We determine the biaxial strain in the (0001) plane at which the in-plane stress of HfN (NiAs type) reaches −6.325 GPa to within 0.600 GPa, using PBEsol calculations in GPAW 26.7.0. Runs are available exclusively at -1, -0.5, +0.5 and +1 %, and no intermediate settings were examined.

The search begins at −0.5 %, where the value is −3.307 GPa. The present value is too high. Because more stretching needs more tensile stress, the appropriate next setting is −1 %, and this yields −6.613 GPa. As this matches −6.325 GPa within the tolerance, the procedure is complete after two runs. Interpolation between runs places the exact target of −6.325 GPa at approximately −0.956 %.